The question here is what share of Al replaced by Pb brings the lattice parameter b of Al4As3P (Pmm2) to 8.18 Å, to within 0.04 Å. Calculations with r2SCAN in VASP answer it. For this check, the available settings are 0, 6.25, 12.5 and 25 %, so the answer has to come from one of those.

The first calculation, at 6.25 %, gives 8.03 Å. The value is below the target, but one run says nothing about the slope. A second run at 0 % gives 7.96 Å.

A straight line through the last two runs reaches the target at about 19.6 %. The nearest available setting is 25 %, which gives 8.29 Å. A linear estimate gives about 16.7 %. The closest available setting is 12.5 %, with 8.11 Å. Neither 12.5 % nor 25 % gets within the tolerance, although the target of 8.18 Å lies between their results and the two settings are neighbours. Closest result: 8.11 Å, from 12.5 %. By linear interpolation the target corresponds to about 17.4 %.